The task is to find which of 13 films that contain tungsten has a density of states near the Fermi level of 0.697 states/eV per atom, within 0.020 states/eV per atom. The density of states near the Fermi level is calculated for one candidate at a time with PBE in VASP. Values of mean nearest-neighbour distance for the candidates, as obtained in earlier calculations, are collected below.

| candidate | crystal structure | film | mean nearest-neighbour distance (Å) |
|---|---|---|---|
| TiWN(11-20) | P3m1 | 4.5 Å | 2.00 |
| PtW2Si2Ge(010) | – | 8 Å, Pt at the surface | 2.63 |
| Nb2W2MoSi(010) | – | 9 Å, Si at the surface | 2.68 |
| Nb2WMo2(100) | – | 13 Å, W at the surface | 2.66 |
| Zr2Hf3W5C5(11-20) | – | 8 Å, Zr at the surface | 2.12 |
| Ti2W7(001) | – | 14 Å, Ti at the surface | 2.73 |
| ReW(010) | – | 9 Å, Re at the surface | 2.66 |
| WP2(100) | C2/m | 11.2 Å | 2.42 |
| WSi2(001) | I4/mmm | 15.6 Å | 2.58 |
| Nb4W2C3(10-10) | – | 8 Å, W at the surface | 2.13 |
| WMo2(010) | Fmmm | 6.7 Å | 2.68 |
| AlRuW(11-20) | P3m1 | 7.1 Å | 2.56 |
| Ta2WSi6(001) | C222 | 13.1 Å | 2.55 |

Within films that contain tungsten, earlier results associate a larger mean nearest-neighbour distance mostly with a higher density of states near the Fermi level, which guides the choice. The first calculation, for TiWN(11-20), gives 0.667 states/eV per atom. With the value too low, the next choice is Nb4W2C3(10-10), whose mean nearest-neighbour distance of 2.13 Å is larger. The calculation gives 0.749 states/eV per atom. The last two results, taken on a straight line, reach the target at a mean nearest-neighbour distance of approximately 2.05 Å. The candidate closest to this value is Zr2Hf3W5C5(11-20) (2.12 Å), for which the result is 0.710 states/eV per atom. The value is within the tolerance of the target, so this is the crystal that was looked for, and three runs were needed.